Task for Bi2O3 (P-3m1): tune the pressure until the mean nearest-neighbour distance hits 2.3926 Å, within 0.0010 Å. All runs use PBE+D4 in CP2K 2026.2. The only settings we can calculate are 0, 1.5, 3 and 4.5 GPa.

First run at 0 GPa: 2.4107 Å. The value so far is too high. Since pressure usually brings the atoms closer together, the next run moves to 1.5 GPa, which gives 2.4008 Å. Drawing a straight line through the last two points puts the target near 2.7 GPa. At 3 GPa, the nearest option, we obtain 2.3919 Å. The result falls within the tolerance, and the search ends.